## Biaxial strain in the (0001) plane as a control on the strain normal to the plane of ScAuGe (P6_3mc)

I sought the biaxial strain in the (0001) plane at which the strain normal to the plane of ScAuGe (P6_3mc) comes to 0.8 % with a tolerance of 0.1 %, running PBE calculations in Quantum ESPRESSO 7.5 at several settings. Calculations are available only at the following settings: -1, -0.5, +0.5 and +1 %.

At -0.5 %, the starting point, the result is 0.4 %. The value so far is too low. Since a crystal that is stretched in a plane usually gets thinner across it, I move to -1 %, which gives 0.8 %. This lies within the tolerance of the target, so I end the search here, after two runs.